## On locating a prescribed minimum direct gap among crystals of space group Pm that contain sulfur

The following question is considered: which of 11 crystals of space group Pm that contain sulfur has a minimum direct gap of 3.80 eV, within 0.08 eV? The minimum direct gap is obtained with r2SCAN in VASP 6.6.1, one candidate after another.

For each candidate, the volume per atom has already been calculated. The values are given below.

\begin{tabular}{lr}
\hline
candidate & volume per atom (Å³) \\
\hline
Mg3ZnSeS3 & 22.67 \\
Li4Cd2GeSnS8 & 22.04 \\
NaAuH2S2 & 17.44 \\
Mg3Zn2CdS6 & 22.00 \\
Cs2Y2S3O & 26.93 \\
Hg2Pb6Se5S3 & 28.48 \\
Mg3Zn2Cd3S8 & 22.81 \\
K2Y2S3O & 23.96 \\
NaLiH2S2 & 16.86 \\
Rb2Y2S3O & 25.27 \\
Cd4TeSe2S & 29.45 \\
\hline
\end{tabular}

The selection makes use of the observation, from earlier results for crystals of space group Pm that contain sulfur, that a larger volume per atom is mostly accompanied by a smaller minimum direct gap. The first candidate is Cs2Y2S3O, for which a minimum direct gap of 2.40 eV is obtained. The value is too low. The next candidate is therefore Mg3Zn2CdS6, whose volume per atom is smaller, at 22.00 Å³, and for which 2.74 eV is obtained. A crystal with a smaller volume per atom is needed because the last value is too low. The choice falls on NaAuH2S2 (volume per atom 17.44 Å³), which gives 1.46 eV. The result for NaAuH2S2 moved away from the target, contrary to the rule of thumb, so the volume per atom evidently does not account for everything. The search is continued. Since the value falls short of the target, a candidate with a smaller volume per atom is chosen, namely NaLiH2S2 (16.86 Å³). The calculation yields 3.85 eV. With this, the crystal that was sought has been found.